Calculations with PBE, performed in CP2K 2026.2, are used to locate the thickness of a film with (100) faces at which SnO2 (rutile) has a minimum direct gap of 1.290 eV, within 0.020 eV. Within this study, a crystal can be computed at 7.2, 9.7, 12.1 and 14.5 Å only.

Starting at 9.7 Å gives a value of 1.087 eV.

Too low, then, though one run cannot tell which way to adjust. A second run at 12.1 Å produces 0.944 eV.

The step took the value further from the target, so 7.2 Å, on the opposite side, is tried next. It returns 1.287 eV.

With this result inside the tolerance, the search is complete after three runs.